Selecting from crystals that contain antimony a crystal with a chosen maximum zone-centre phonon frequency without LO shift

Which of 12 crystals that contain antimony reaches a maximum zone-centre phonon frequency without LO shift of 351.3 cm⁻¹, within 20.0 cm⁻¹, is settled by calculation. With PBEsol in Quantum ESPRESSO 7.5, the candidates are treated one at a time. Previous calculations provide the bulk modulus for all candidates. They are shown in the table that follows.

```
candidate      structure  bulk modulus (GPa)
AlIn4Sb5           I-4m2               44.68
Li2VSbO6             R-3              156.48
CaZnSbF           P4/nmm               56.34
VFeSb       half-Heusler              179.79
Al2SbAs             P3m1               60.89
Sr4Sb2O           I4/mmm               45.17
ScSbO4              Cmmm              183.40
In3SbAsP              Cm               54.12
SrSb2O6            P-31m               96.44
InAlSb2            P-4m2               48.75
Al2GaSb2As          Imm2               57.58
AlGa2SbP2             Cm               72.13
```

The choice is guided by what earlier results show for crystals that contain antimony: a higher bulk modulus usually comes with a higher maximum zone-centre phonon frequency without LO shift.

Starting with AlGa2SbP2, we find a maximum zone-centre phonon frequency without LO shift of 425.6 cm⁻¹. The result lies above the target. We therefore turn to a crystal with a lower bulk modulus, namely InAlSb2 (48.75 GPa), and obtain 305.6 cm⁻¹. By a linear estimate the target should lie at a bulk modulus of about 57.65 GPa. No remaining candidate is closer than Al2GaSb2As, at 57.58 GPa, and its result is 346.6 cm⁻¹. Since the result is within the tolerance, the search has found its crystal.